The question for Ta6In5 (P6_3/mmc) is at which share of Ta replaced by Hf its lattice parameter a reaches 9.721 Å, within 0.006 Å. I am answering it with PBE calculations in the unnamed code. My runs are restricted to 0, 25, 66.7, 75 and 100 %.

My first calculation was at 100 %. The result is 9.808 Å. Since the first value, taken at one end of the available settings, was too high, the remaining candidates all lie on a single side. Next comes 66.7 %, and it gives 9.708 Å. The runs at 66.7 % and 100 % lie on either side of the target. At 75 %, between the two, I get 9.740 Å. I found no setting that works. The target of 9.721 Å falls between the results for 66.7 % and 75 %, and there is no available setting between these two. Both results miss the tolerance. The closest is 66.7 %, at 9.708 Å. Interpolating linearly, I estimate that the target would be reached at about 70.1 %.